The ionisation energy of films with (010) faces that contain nitrogen: a targeted search

The aim is to find, among 11 films with (010) faces that contain nitrogen, a crystal whose ionisation energy is 4.98 eV to within 0.08 eV. Candidates were calculated one after another using PBE0@PBE in GPAW. Before these calculations, all structures were relaxed with PBEsol. Earlier calculations provide the band gap for every candidate, as given in the following table.

```
candidate	crystal structure	film	band gap (eV)
Si2N2O(010)	Cmc2_1	11.0 Å	5.4
YIn2N3(010)	Immm	7.2 Å	1.9
SiGeN2O(010)	Cc	5.6 Å	4.2
AlGa2N3(010)	Immm	6.2 Å	2.3
GaInN2(010)	Cm	5.0 Å	2.4
MgSiN2(010)	Pna2_1	6.5 Å	4.7
BaCSNCl(010)	P2_1/m	6.9 Å	5.7
MgGeN2(010)	Pna2_1	6.6 Å	4.0
Al2GaIn3N6(010)	Cm	10.0 Å	2.5
Al5InN6(010)	C2/m	13.3 Å	2.1
GaAlN2(010)	Pmc2_1	10.9 Å	4.3
```

Within films with (010) faces that contain nitrogen, the band gap and the ionisation energy have mostly risen together in earlier results, those with a larger band gap having a higher ionisation energy. The next candidate is chosen accordingly.

The search begins with GaAlN2(010), which gives 7.08 eV. The value lies above the target. Al5InN6(010), whose band gap is smaller at 2.1 eV, is therefore calculated next and gives 5.60 eV. The next candidate is YIn2N3(010), selected for its smaller band gap of 1.9 eV, since the previous value was too high. Its result is 5.01 eV. The result falls within the tolerance, so this crystal is the one that was looked for, and the search ends after three runs.